Na4MnSN2 (P4/mmm): finding the pressure that gives the wanted density

At which pressure does the density of Na4MnSN2 (P4/mmm) come to 2.92 g/cm³, within 0.01 g/cm³? We run SevenNet-l3i5 calculations in SevenNet to find out. At present the workflow accepts just the settings 0, 1.5, 3, 4.5 and 6 GPa.

The first result is 2.79 g/cm³, at 0 GPa. The last run leaves the value too low. It is known that pressure raises the density. Accordingly, the next run takes 3 GPa, giving 2.92 g/cm³. The value is close enough to 2.92 g/cm³, so no further runs follow.